The question is which of 10 crystals that contain lanthanum has a band gap of 1.658 eV, within 0.090 eV. I calculate the band gap with PBEsol in VASP, one candidate at a time.

For each candidate, the mean nearest-neighbour distance is known from earlier calculations:

| candidate | mean nearest-neighbour distance (Å) |
|---|---|
| LaScAlBiO6 (I-4) | 2.0248 |
| LaYIn2O6 (P4/mmm) | 2.2149 |
| La2CuAgSe4 (Pma2) | 2.6027 |
| LaTa2TlO7 (P4/mmm) | 2.1052 |
| LaSn3 (Cu3Au type) | 3.3456 |
| LaAuS2 (Pnnm) | 2.4514 |
| LaRh2B2C (I4/mmm) | 1.9388 |
| LaAlGa2O6 (R3) | 1.9744 |
| BaLi4La (F-43m) | 3.2771 |
| La2AlPd2 (Fdd2) | 2.7675 |

Earlier results for crystals that contain lanthanum show that those with a larger mean nearest-neighbour distance mostly have a smaller band gap. This relation guides the choice among the candidates.

First run: BaLi4La, giving 0.000 eV. Since the result is below the target, I picked a crystal with a smaller mean nearest-neighbour distance: LaAuS2, at 2.4514 Å. It gives 1.391 eV. Linear estimate from the last two results: a mean nearest-neighbour distance of about 2.2929 Å. Nearest remaining candidate: LaYIn2O6, with 2.2149 Å. Result: 1.630 eV. That matches the target of 1.658 eV, and the search ends after three runs.